This experiment determines, with PBE in VASP 6.6.1, the biaxial strain in the (110) plane at which CuCl (zinc blende) has a density within 0.006 g/cm³ of 4.158 g/cm³. The available settings are limited to -1.5, -0.75, 0, +0.75 and +1.5 %, and each run uses one of these.

Starting at 0 %, the calculation yields 4.116 g/cm³.

The current result is too low. It is known that stretching a crystal usually lowers its density, so the search moves to -0.75 %, where the value is 4.141 g/cm³.

Estimate (straight line through the last two runs): about -1.26 %. Next run at -1.5 %, nearest available. Result: 4.169 g/cm³.

The target of 4.158 g/cm³ falls between the results for -1.5 % and -0.75 %, which are neighbouring settings, and no available setting lies between them. Both results miss the tolerance. The better of the two is -1.5 %, with 4.169 g/cm³, and a straight-line estimate puts the target at about -1.21 %.